## Biaxial strain in the (10-10) plane at which In2S3 (R-3c) attains the wanted density

At which biaxial strain in the (10-10) plane does the density of In2S3 (R-3c) come to 4.78 g/cm³, within 0.01 g/cm³? This is answered by PET-OMat-S+D3(BJ) calculations carried out in UPET 0.3.1. Runs are restricted to -1, 0, +1 and +2 %, and no other settings can be used.

The calculation at 0 % yields 4.88 g/cm³. It is known that stretching a crystal usually lowers its density. With the current value too high, +2 % was therefore chosen next, and 4.78 g/cm³ was obtained. This result lies within the tolerance of the target value, so no further runs were made.